# A search of crystals with the zinc-blende structure for a given lattice parameter a

Task: find which of 13 crystals with the zinc-blende structure has a lattice parameter a of 3.66 Å, within 0.07 Å. Lattice parameter a is calculated one candidate at a time with PBE+rVV10L in VASP.

Candidates and their mean atomic mass, known beforehand:

| candidate | mean atomic mass (u) |
|---|---|
| NbN | 53 |
| AlAs | 51 |
| SiC | 20 |
| TaC | 96 |
| SnC | 65 |
| GaP | 50 |
| GaSb | 96 |
| GaN | 42 |
| InSb | 118 |
| BN | 12 |
| GaAs | 72 |
| InAs | 95 |
| SiGe | 50 |

Earlier results for crystals with the zinc-blende structure show that those with a higher mean atomic mass mostly have a larger lattice parameter a. This guides the choice of the next candidate.

The search starts with GaAs: lattice parameter a is 5.72 Å. To bring the value down, BN (mean atomic mass 12 u, so lower) is tried: 3.62 Å. The target is met within the tolerance, and this crystal ends the search.